### A target maximum zone-centre phonon frequency without LO shift: choosing among crystals that contain copper

We look for a maximum zone-centre phonon frequency without LO shift of 182 cm⁻¹, within 20 cm⁻¹, among 11 crystals that contain copper, calculating one candidate at a time with r2SCAN+rVV10 in the unnamed plane-wave code.

We already have the mean atomic mass for all of them, as listed below.

| candidate | structure | mean atomic mass (u) |
|---|---|---|
| Cu3Pd | Cu3Au type | 74.3 |
| AlNiCu2 | Heusler | 53.2 |
| Cu2ReCl6 | R-3 | 58.4 |
| Cu3AgO2 | R-3m | 55.1 |
| AlInCu2O4 | P-3m1 | 41.6 |
| ScAlCu2O4 | P-3m1 | 32.9 |
| InCuO2 | P6_3/mmc | 52.6 |
| Ga2CuS4 | P-3m1 | 47.3 |
| AlGaCu2O4 | P-3m1 | 36.0 |
| NiCu2Pb | Heusler | 98.2 |
| CuSnO2 | P4mm | 53.6 |

We can use a trend from earlier results: in crystals that contain copper, a higher mean atomic mass usually comes with a lower maximum zone-centre phonon frequency without LO shift.

1. Starting with Cu3Pd, we get a maximum zone-centre phonon frequency without LO shift of 251 cm⁻¹.
2. That is too high, so the next crystal should have a higher mean atomic mass: NiCu2Pb, with 98.2 u. It gives 178 cm⁻¹.

This crystal meets the target within the tolerance, and the search ends after two runs.